This search goes through 16 crystals of space group P-6m2 to find one with a density of 10.30 g/cm³, within 0.50 g/cm³. The density is calculated with PBE in VASP, one candidate at a time. We already know the mean atomic mass of all candidates. It is listed below.

```
candidate  mean atomic mass (u)
Si3C2                      21.7
PtReB                     130.7
Rh2Ir                     132.7
Cd2SO                      68.2
Y2Ge3                      79.1
PdB3                       34.7
ZrSeBr                     83.4
Ru3Mo2                     99.0
Mg5ZrN2                    30.1
GaIn3SbN                   91.7
AlCN                       17.7
B2Te                       49.7
VSnTe3                    110.5
Hf3Si2O                   101.3
Ta4O                      148.0
AlGa2Sb3                   88.6
```

What do earlier results for crystals of space group P-6m2 tell us? Mostly, a higher mean atomic mass goes together with a higher density, and we will let this guide the choice. We begin with AlCN. Its calculated density is 3.31 g/cm³. That falls short, so the next candidate is AlGa2Sb3, with a higher mean atomic mass of 88.6 u. Its result is 6.07 g/cm³. Because the result is too low, we choose PtReB, whose mean atomic mass of 130.7 u is higher. Its result is 16.42 g/cm³. From the last two results, a linear estimate points to a mean atomic mass of roughly 105.8 u. We try Hf3Si2O, whose mean atomic mass of 101.3 u is nearest, and obtain 10.16 g/cm³. That value is close enough to the target of 10.30 g/cm³, and this crystal is the one the search was after. It took four runs.